Calculations with PET-OMat-S in UPET are used to find at which share of As replaced by Sb the lattice parameter b of Al2Ga3As4P (Cm) equals 4.0346 Å, within 0.0100 Å. Calculations are available only at 0, 25, 50, 75 and 100 %.

A first run at 100 % yields 4.3052 Å. At the first setting, which lies at the edge of the range, the value was too high. The search continues on the only side left, with 50 %, and the result is 4.1628 Å.

Drawing a straight line through the last two results puts the target near 5 %. The run is made at 0 %, the nearest available setting, and gives 4.0297 Å. The result is within the tolerance, and with that the search is complete after three runs.